# Which pressure gives SnF4 (C2/c) the wanted volume per atom

Here I determine the pressure at which SnF4 (C2/c) reaches a volume per atom of 10.701 Å³, within 0.040 Å³, by calculation with r2SCAN+D3(BJ) in the unnamed plane-wave code. For the calculations, I am limited to 0, 1, 2, 3 and 4 GPa.

The first run, at 0 GPa, gives 11.480 Å³. 2 GPa is the next setting I try, because the value is too high and pressure lowers the volume per atom. It yields 10.993 Å³. A straight line through the last two runs reaches the target at about 3.2 GPa. The nearest available setting is 3 GPa, which gives 10.826 Å³. From the last two points, a straight line gives roughly 3.7 GPa. The closest setting I can use is 4 GPa, and it gives 10.684 Å³. I am now within the tolerance of the target and stop after four runs.